Calculations in VASP with PBEsol give the density of states near the Fermi level of one candidate at a time. The search covers 9 films with (001) faces. The target is 0.314 states/eV per atom, within 0.040 states/eV per atom.

Below is the mean nearest-neighbour distance of each candidate, taken from earlier calculations.

| candidate | crystal structure | film | mean nearest-neighbour distance (Å) |
|---|---|---|---|
| Li2Pt3B(001) | P4_332 | 6.8 Å | 2.2432 |
| CoNiSi2(001) | P2_1 | 13.3 Å | 2.2979 |
| Si3GeC6(001) | – | 8 Å, Ge at the surface | 1.6595 |
| TiSiGe(001) | P2/c | 8.4 Å | 2.5184 |
| Co2Ni2Cu(001) | Immm | 6.2 Å | 2.3741 |
| Ti3Au4Hg2(001) | – | 13 Å, Hg at the surface | 2.8089 |
| Sr2VO4(001) | – | 13 Å, Sr at the surface | 2.1005 |
| Pd3B(001) | Pnma | 12.1 Å | 2.1055 |
| Ti(001) | fcc | 14.2 Å | 2.7960 |

The choice is guided by earlier results. In films with (001) faces, a larger mean nearest-neighbour distance mostly comes with a higher density of states near the Fermi level. First up: Co2Ni2Cu(001), with a density of states near the Fermi level of 1.273 states/eV per atom. Above target, so the search turns to a smaller mean nearest-neighbour distance. Si3GeC6(001) has 1.6595 Å and gives 0.342 states/eV per atom. Close enough. This is the crystal with a result near 0.314 states/eV per atom, and no more candidates are needed.